The aim is to find the share of Hf replaced by Ta at which the distance to the site's neighbours of ZrHf (WC type) equals 3.1475 Å to within 0.0007 Å. Calculations were performed with PBE in VASP. The computed settings are restricted to 0, 5.56, 8.33 and 12.5 %.

The search starts at 12.5 %, with a result of 3.1458 Å. An end setting was used first and its value is too low. Only one side is left to search, and 5.56 % comes next, with 3.1524 Å.

The runs at 5.56 % and 12.5 % lie on either side of the target. The intermediate setting 8.33 % gives 3.1476 Å. The deviation from the target of 3.1475 Å is within the tolerance, and the search ends after three runs. An interpolation between the runs gives about 8.56 % as the setting for exactly 3.1475 Å.